We look for the thickness of a film with (010) faces at which SrTaNO2 (Pmc2_1) has an electron affinity of 0.72 eV, within 0.20 eV. The runs use PBE in CP2K. Before these calculations, the structures were relaxed with PBEsol. The set of settings for which results can be obtained is limited to 5.7, 11.5, 17.2 and 23 Å.

At 11.5 Å, the first run yields 3.65 eV. The value lies above the target. With only one run, the direction is unknown, so 17.2 Å is tried next. It yields 3.98 eV. Wrong direction. The next run, at 5.7 Å on the other side, gives 0.81 eV. The deviation from the target 0.72 eV is within the tolerance. The search ends here.